### Finding a target density of states near the Fermi level among crystals that contain germanium

Calculations with PBE in GPAW 26.7.0 are used to identify which of 14 crystals that contain germanium reaches a density of states near the Fermi level of 0.54 states/eV per atom, within 0.02 states/eV per atom, by taking the candidates one at a time. The volume per atom of every candidate is already known from earlier calculations, as the following table shows.

| candidate | volume per atom (Å³) |
|---|---|
| Zn2AuGe2 (Ccc2) | 18.640 |
| GeSn2 (P-3m1) | 32.126 |
| Ge2Sn3 (P4/mbm) | 24.620 |
| Si2GeSn (R3m) | 24.817 |
| Ge7Sn (Cm) | 25.406 |
| CoNi2Ge6 (I4/mmm) | 15.601 |
| Mg2CuGe (F-43m) | 17.649 |
| Y2AgGe2 (P4/mbm) | 21.873 |
| Ge3Sn4Pb (P3m1) | 32.206 |
| Hf3GeSn2 (P-6m2) | 23.448 |
| Co2SiGe (P4/mmm) | 11.762 |
| Fe2SiGe (P2_1) | 12.005 |
| Ge3C (Cm) | 17.554 |
| PdSiGe (P31m) | 16.784 |

For crystals that contain germanium, earlier results suggest that the volume per atom and the density of states near the Fermi level tend to move in opposite directions: a larger volume per atom mostly comes with a lower density of states near the Fermi level. This guides the choice of candidates. For the first candidate, Si2GeSn, the density of states near the Fermi level is found to be 0.06 states/eV per atom. That result is too low, so a crystal with a smaller volume per atom comes next: Co2SiGe, whose volume per atom is 11.762 Å³. It gives 0.53 states/eV per atom. Because this result meets the target of 0.54 states/eV per atom within the tolerance, this crystal is the one the search was after.